We want to know the pressure for which the density of LaOs4As12 (Im-3) comes to 10.12 g/cm³ within 0.03 g/cm³. Calculations with PBEsol, carried out in VASP, will tell us. Keep in mind that runs are available only at 0, 3, 6 and 9 GPa, so the answer has to be one of these values.

The first calculation, at 0 GPa, yields 9.58 g/cm³. Since the value is too low and pressure raises the density, there is no need to test settings on the other side. The next run, at 6 GPa, produces 9.94 g/cm³.

A straight line through the last two runs reaches the target at about 9.0 GPa. The nearest available setting is 9 GPa, and it gives 10.11 g/cm³. The result is within the accepted tolerance, so we can stop.